The question is this. At which strain along [001] under uniaxial stress does the volume per atom of Sb2AsPO10 (C2) reach 13.22 Å³, within 0.02 Å³? We answer it with calculations using PET-OMAD-S in UPET 0.3.1. The available settings are limited to -1.5, -0.75, 0, +0.75 and +1.5 %. Other settings cannot be computed.

A first calculation at 0 % gives 13.14 Å³. Here the result is too low. Since stretching a crystal usually gives it more volume, we can tell where to look rather than guess. The next run uses +1.5 %, and it yields 13.31 Å³. A linear estimate from the last two runs puts the target at about +0.71 %. The closest setting we can use is +0.75 %, and it gives 13.23 Å³. That value is near enough to the target, so we stop after three runs.